The aim was to find the strain along [010] under uniaxial stress for which Ge3SnO8 (Immm) has a minimum direct gap of 3.087 eV, to a tolerance of 0.020 eV. Calculations were carried out with HSE06@PBE in GPAW. Prior to these calculations, all structures were relaxed with PBEsol. Runs are available at -2.4, -1.2, 0, +1.2 and +2.4 % and at no other settings.

We began at -2.4 %, which yielded 3.173 eV. An extreme setting was used for the first run, and its value exceeded the target. The remaining candidates therefore all lay to one side of it. Moving to -1.2 % gave 3.086 eV. With this value inside the tolerance, the search was concluded.